We determine the pressure at which CaSe (rock salt) has a Grüneisen parameter of 1.350. The tolerance is 0.006. Calculations use PBEsol as implemented in VASP. Calculations are available only at 0, 1, 2 and 4 GPa.

Our first run uses 0 GPa and returns 1.466. The first run used a setting at one end of the range and gave a value that is too high. Only settings on one side remain. The next run therefore uses 2 GPa, which gives 1.401.

A linear estimate places the target near 3.6 GPa. The closest available setting is 4 GPa. The run gives 1.350. This agrees with the target within the tolerance, and the search ends.